# Finding a wanted maximum zone-centre phonon frequency without LO shift among crystals of three elements

Among 13 crystals of three elements, I wanted to find one with a maximum zone-centre phonon frequency without LO shift of 428.42 cm⁻¹, allowing 10.00 cm⁻¹. Rather than calculating all of them, I computed the maximum zone-centre phonon frequency without LO shift with PBE+D3(BJ) in GPAW for one candidate after another.

For each candidate I already have the mean nearest-neighbour distance from previous calculations, which the following table lists.

```
candidate	structure	mean nearest-neighbour distance (Å)
In2SeS	P6_3mc	2.592
Ga2SbP	P-4m2	2.474
Mo2SeS3	P3m1	2.421
ZnSnN2	R3m	2.044
GePbP2	P3m1	2.421
SiPbP2	P3m1	2.350
Al2SeS	R3m	2.385
WMoTe4	P-6m2	2.714
ZnCd2Br6	P-3m1	2.739
HfMoS4	P-6m2	2.478
Al2SeS	P-6m2	2.384
HfTiS4	P-3m1	2.481
ZnGeBr6	R3	2.525
```

To choose among the candidates, I rely on a trend seen in earlier results for crystals of three elements: where the mean nearest-neighbour distance is larger, the maximum zone-centre phonon frequency without LO shift is mostly lower.

A first calculation, for ZnSnN2, gives 623.12 cm⁻¹. Too high. The next choice is therefore SiPbP2, with a larger mean nearest-neighbour distance of 2.350 Å. Its result is 525.82 cm⁻¹. From the last two results, a linear estimate gives a mean nearest-neighbour distance of about 2.656 Å for the target. The candidate left with the closest mean nearest-neighbour distance is WMoTe4 (2.714 Å), and it gives 286.00 cm⁻¹. The straight line through the previous two points meets the target at a mean nearest-neighbour distance near 2.498 Å. I chose HfTiS4, at 2.481 Å, as the nearest remaining candidate and found 357.59 cm⁻¹. This is too low, so I turned to a crystal with a smaller mean nearest-neighbour distance: Al2SeS (P-6m2), whose mean nearest-neighbour distance is 2.384 Å. It gives 484.63 cm⁻¹. The result is above the target. Moving to a larger mean nearest-neighbour distance, I took HfMoS4, at 2.478 Å, which gives 428.52 cm⁻¹. I stop here, since this crystal meets the target of 428.42 cm⁻¹.